## Which pressure gives NiRuSi4 (R-3m) the wanted volume per atom

Problem: at which pressure does the volume per atom of NiRuSi4 (R-3m) reach 13.67 Å³, within 0.04 Å³? I answer this with MACE-MPA-0 calculations in MACE. I can only carry out calculations at 0, 3, 6 and 9 GPa and at no other setting.

A first run at 3 GPa yields 14.10 Å³. The result is too high. I know that pressure lowers the volume per atom, so the next setting is 6 GPa. It gives 13.86 Å³. A linear estimate from the last two runs puts the target at about 8.4 GPa. I use the nearest setting, 9 GPa, and obtain 13.65 Å³. With this I have met the target of 13.67 Å³ after three runs.

All runs from the steps above are listed below in the order I made them.

| pressure (GPa) | volume per atom (Å³) |
|---|---|
| 3 | 14.10 |
| 6 | 13.86 |
| 9 | 13.65 |